Matching a target mean nearest-neighbour distance in Ge9Sn (Imm2) through the biaxial strain in the (100) plane

The question is at which biaxial strain in the (100) plane the mean nearest-neighbour distance of Ge9Sn (Imm2) reaches 2.478 Å, within 0.002 Å. I answered it with calculations using MACE-MPA-0 in MACE. Runs were only possible at -3, -2, -1 and 0 %, so the answer is limited to those points.

The first run, at -3 %, gives 2.448 Å.

The value so far is too low. Since stretching a crystal usually moves its atoms apart, the next setting to try is -1 %, which gave 2.478 Å. That is within tolerance of the target, so the search stops here.